This section searches 12 crystals of two elements for a maximum zone-centre phonon frequency without LO shift of 437 cm⁻¹ within 10 cm⁻¹, calculating one candidate after another with GFN1-xTB in tblite 0.8.0. The mean nearest-neighbour distance of each candidate is known from earlier calculations and is listed below.

```
candidate  structure  mean nearest-neighbour distance (Å)
TiW6            Fmmm                                 2.75
Ge4Sn            R3m                                 2.50
AgBr       rock salt                                 2.93
GeC           P6_3mc                                 2.00
SiGe2           C2/m                                 2.46
Si5Sn3          Amm2                                 2.46
Si2Sn3            Cm                                 2.57
Si3Ge          P-4m2                                 2.43
Si7Sn             Pm                                 2.42
Ge4C            Imma                                 2.30
RhRu11          Amm2                                 2.68
Ge5Sn3          P3m1                                 2.53
```

The choice is guided by earlier results for crystals of two elements, in which a larger mean nearest-neighbour distance was mostly accompanied by a lower maximum zone-centre phonon frequency without LO shift.

Calculation begins with TiW6, which gives 359 cm⁻¹. Since the value lies below the target, RhRu11 is chosen for its smaller mean nearest-neighbour distance of 2.68 Å. It yields 215 cm⁻¹. For RhRu11 the value departs from the target against the expected trend. Factors other than the mean nearest-neighbour distance evidently contribute, and the search proceeds. Since the value lies below the target, Si7Sn is chosen for its smaller mean nearest-neighbour distance of 2.42 Å. It yields 467 cm⁻¹. Too high. Next: SiGe2, with a larger mean nearest-neighbour distance (2.46 Å). Result: 385 cm⁻¹. The result falls short of the target. The next candidate has a smaller mean nearest-neighbour distance: Si3Ge (2.43 Å), giving 436 cm⁻¹. This crystal is the one sought, and the search ends after five runs.